**Finding the biaxial strain in the (0001) plane at which ZnBeS2 (P3m1) reaches a given density**

Consider ZnBeS2 (P3m1). Calculations with PBE in Quantum ESPRESSO are used to find the biaxial strain in the (0001) plane at which its density equals 3.48 g/cm³, to within 0.02 g/cm³. The setting cannot be varied freely here, because results can be obtained at -3, -1.5, 0, +1.5 and +3 % and at no other values.

Starting at -1.5 %, we find 3.41 g/cm³.

At this stage the value is too low. It is known that stretching a crystal usually lowers its density, and so the setting -3 % should bring the value closer to the target. The run gives 3.49 g/cm³.

That is close enough to 3.48 g/cm³ to meet the tolerance, and the search is therefore finished.

Interpolation between the calculated points puts the setting for exactly 3.48 g/cm³ at roughly -2.81 %.